To see where the volume per atom of ThPd2Si2 (I4/mmm) comes to 18.301 Å³ within 0.020 Å³, I varied the biaxial strain in the (001) plane and calculated each case with SevenNet-l3i5 in SevenNet 0.13.0. I can't choose the setting freely. The runs can be done at 0, +0.8, +1.6 and +2.4 % and at no other values.

I started at 0 % and got 18.064 Å³. The value so far was too low. Since stretching a crystal usually gives it more volume, I knew which side to go to, and the next run at +0.8 % gave 18.179 Å³. A straight line through the last two runs reaches the target at about +1.65 %. The nearest setting I could use was +1.6 %, and it gave 18.291 Å³. That falls within the tolerance, so I did not need further runs. It took three runs in all.